Thickness of a film with (100) faces as a handle on the mean nearest-neighbour distance of PdPt (C2/m)

We look for the thickness of a film with (100) faces that gives PdPt (C2/m) a mean nearest-neighbour distance of 2.709 Å, within 0.001 Å, using PET-OMAD-S calculations in UPET. The settings that can be run are 4.6, 9.1, 13.7 and 18.2 Å, and nothing in between.

We start at 9.1 Å and obtain 2.721 Å. The value is too high. One run alone does not tell the direction, so we try 18.2 Å next and get 2.726 Å. The direction has to be reversed, so the next run is at 4.6 Å, which yields 2.709 Å. Since this is within the tolerance, no further runs are needed. In total the search took three runs.